Search over pressure for a target lattice parameter a in KHf2BiO6 (Pmm2)

For KHf2BiO6 (Pmm2), we searched for the pressure at which the lattice parameter a equals 3.977 Å to within 0.004 Å, using PET-OMAD-S+D3(BJ) as implemented in UPET. The setting can take only the values 0, 2.5, 5, 7.5 and 10 GPa, and no other values were available for the calculations.

The search begins at 0 GPa, with a result of 4.044 Å. Our value is too high. We know that pressure usually shortens the lattice parameters, so the next setting to try is 2.5 GPa, and it yields 4.020 Å. Fitting a straight line to the last two points gives an estimate of about 7.0 GPa. The next run is at the nearest available setting, 7.5 GPa, and gives 3.978 Å. This is within the tolerance of the target, and the search ends here.